Selection from crystals that contain arsenic by density

The density is to be calculated, candidate by candidate, for 10 crystals that contain arsenic until one matches 4.435 g/cm³ within 0.200 g/cm³. All runs use PET-OMAD-S in UPET 0.3.1. For all candidates, the mean atomic mass is available beforehand:

\begin{tabular}{lrr}
\hline
candidate & structure & mean atomic mass (u) \\
\hline
Mg3As2 & Pn-3m & 45 \\
HfMoAsC & P3m1 & 90 \\
MgGa2SiAs4 & I-4 & 61 \\
Ga2In2AsP3 & Pmm2 & 67 \\
Al2GaInSbAs3 & Cm & 73 \\
Nb2AsP & Imm2 & 73 \\
Ag2PbAsP & P4mm & 106 \\
Sr3AlAs3 & Cmce & 74 \\
BaHg2As2 & I4/mmm & 138 \\
AlGaIn8As4P6 & P1 & 75 \\
\hline
\end{tabular}

Among crystals that contain arsenic, previous calculations indicate that those with a higher mean atomic mass tend to have a higher density. The search uses this trend.

For BaHg2As2, the first candidate, the density comes out as 8.916 g/cm³. The result exceeds the target. We turn to AlGaIn8As4P6, whose mean atomic mass is lower at 75 u, and obtain 4.915 g/cm³. A linear estimate from the last two results places the target near a mean atomic mass of 67 u. The closest remaining candidate, Ga2In2AsP3 at 67 u, yields 4.779 g/cm³. The last two results, joined by a straight line, point to a mean atomic mass of roughly 47 u. Mg3As2, with 45 u, is nearest among those left and returns 3.162 g/cm³. A straight line through the last two results puts the target at a mean atomic mass of about 62 u. Of the remaining candidates, MgGa2SiAs4 comes nearest (61 u) and gives 4.414 g/cm³. This crystal meets the target of 4.435 g/cm³ within the tolerance, so the search stops here.